**Matching a desired density within a set of crystals of the Cu3Au type**

Among 10 crystals of the Cu3Au type, one with a density of 18.538 g/cm³ (tolerance 0.400 g/cm³) is sought. Candidates are calculated one after the other with revTPSS in VASP. To guide the choice, the table below gives the known mean atomic mass of every candidate.

| candidate | mean atomic mass (u) |
|---|---|
| GaPt3 | 163.7 |
| Ti3Ga | 53.3 |
| Ti3In | 64.6 |
| Ni3Pt | 92.8 |
| Fe3Si | 48.9 |
| Fe3Sn | 71.6 |
| FeNi3 | 58.0 |
| NaBi3 | 162.5 |
| Ti3Al | 42.6 |
| ZrAl3 | 43.0 |

In earlier results for crystals of the Cu3Au type, crystals with a higher mean atomic mass were mostly found to have a higher density. This is taken into account when selecting the next candidate.

We start with Fe3Sn, which gives 8.920 g/cm³.

The result lies below the target. We therefore move to a higher mean atomic mass and calculate GaPt3 (163.7 u), which yields 18.498 g/cm³.

It matches the target of 18.538 g/cm³ within the tolerance, and the search stops after two runs.